**Adjusting the pressure to set the density of Mg5ZnO6 (Cmmm)**

The search concerned Mg5ZnO6 (Cmmm): at which pressure would its density be 4.228 g/cm³, within 0.010 g/cm³? It was carried out with SevenNet-0 in SevenNet. Only the settings 0, 4, 8 and 12 GPa were open to calculation.

A first run was made at 0 GPa. It gave 4.024 g/cm³. The value obtained so far was too low. Since pressure raises the density, the next run used 4 GPa, which gave 4.133 g/cm³. The last two runs, joined by a straight line, pointed to about 7.5 GPa. The next run was therefore made at 8 GPa, the nearest setting available, and gave 4.231 g/cm³. This lay within the tolerance of the target, and the search ended there after three runs.